## Screening sheets that contain niobium by work function

Among 10 sheets that contain niobium, we look for a work function of 4.96 eV, within 0.05 eV. Calculations with PBE+D3(BJ) in VASP test the candidates one after another. Below is the mean nearest-neighbour distance of each candidate, taken from earlier calculations.

```
candidate,form,mean nearest-neighbour distance (Å)
HfNbSe4,single layer,2.62
NbMoSe4,single layer,2.55
Nb5S8,single layer,2.46
NbSbTe4,2 layers,2.88
NbO2,3 layers,2.08
NbFeSe4,single layer,2.44
NbFeTe3,2 layers,2.66
TaNbPdS6,single layer,2.40
NbTeSe,2 layers,2.66
NbSnS4,single layer,2.50
```

For sheets that contain niobium, earlier results help. When the mean nearest-neighbour distance is larger, the work function is mostly smaller. The choice follows this trend.

1. Candidate one is TaNbPdS6. Its calculated work function is 5.58 eV.
2. Too high. We move to a larger mean nearest-neighbour distance and pick NbMoSe4 (2.55 Å). The result is 5.45 eV.
3. The value is above the target. Next is NbFeTe3, with a larger mean nearest-neighbour distance of 2.66 Å. It gives 4.73 eV.
4. By a straight line through the last two points, the target needs a mean nearest-neighbour distance near 2.62 Å. HfNbSe4 is closest, at 2.62 Å, and gives 4.97 eV.

Close enough. This is the crystal with a result near 4.96 eV, and no more candidates are needed.